Problem: which of the 16 crystals that contain tellurium has a Young's modulus of 177.6 GPa, to within 2.0 GPa? The Young's modulus is calculated with PET-MAD-S 1.6 in UPET 0.3.1, one candidate at a time. Earlier calculations give the volume per atom of each candidate, listed below.

```
candidate     structure  volume per atom (Å³)
Zn5HgTe4Se2        P3m1                 27.64
Mg3Hg2Te5         I-4m2                 34.44
FeTe2              Pnnm                 21.18
Zn5Te2S3            R3m                 23.00
In2Ag2Te3Se          Pm                 32.49
Cd5Te4Se            I-4                 33.88
Li2HgPbTe4        I-42m                 33.65
Cd5PbTeSe5           Cm                 30.83
Na4Ag4Te2SeS       I4mm                 23.25
GeSn2Te2Se         P3m1                 29.87
ZnCdHgTe3          Imm2                 32.93
Hg5TeS4           I-4m2                 27.84
Pb3Te2S          I4/mmm                 32.41
Cu2HgGeTe4         Ama2                 29.04
Cd2Hg3Te4Se          C2                 34.11
Mg3Zn5Te8            Cm                 30.40
```

Among crystals that contain tellurium, a larger volume per atom has mostly gone with a lower Young's modulus in earlier results, and we use this to choose.

Candidate 1 is GeSn2Te2Se, with a Young's modulus of 44.7 GPa. Below target, so the next candidate has a smaller volume per atom. This is FeTe2, at 21.18 Å³, giving 177.9 GPa. That matches the target within the tolerance, and the search is complete after two runs.